**Adjusting the share of Hf replaced by Zr to reach a wanted lattice parameter a in HfInN2 (P4/nmm)**

We want the share of Hf replaced by Zr at which HfInN2 (P4/nmm) has a lattice parameter a of 3.2210 Å. A deviation of up to 0.0010 Å is acceptable. The calculations use PBEsol in the unnamed code. The allowed settings are 0, 25, 50, 75 and 100 %, and no others.

Step 1: run at 0 %. The value is 3.1985 Å. A first result below the target at the outermost setting leaves only one direction open. The search therefore turns to 25 % and finds 3.2040 Å. We keep going in the same direction, to 50 %. The value there is 3.2095 Å. That step was in the right direction, but too short. The next run is at 75 %. It yields 3.2149 Å. The value moved toward the target without reaching it. So we go further, to 100 %. The result is 3.2204 Å. That is close enough to 3.2210 Å. No further run is needed.